Among 10 crystals of space group Ccce, one with a density of 7.74 g/cm³, within 0.30 g/cm³, is to be found. Candidates are calculated one at a time with r2SCAN in the unnamed code.

The candidates, with their known mean atomic mass:

| candidate | mean atomic mass (u) |
|---|---|
| PdSn4 | 116.25 |
| AuSn4 | 134.36 |
| Bi2SeO6 | 65.88 |
| AuPb4 | 205.15 |
| PdSi4 | 43.75 |
| CuSi4 | 35.18 |
| AuGe4 | 97.50 |
| AuBi4 | 206.58 |
| AuSi4 | 61.86 |
| PtSn4 | 133.98 |

Among crystals of space group Ccce, a higher mean atomic mass has mostly gone with a higher density in earlier results. The choice is guided by this.

The first candidate is PdSi4, with a density of 4.76 g/cm³.

The result is too low, so a crystal with a higher mean atomic mass is taken next: PdSn4, with 116.25 u. It gives 7.99 g/cm³.

This crystal is the one sought, and the search ends.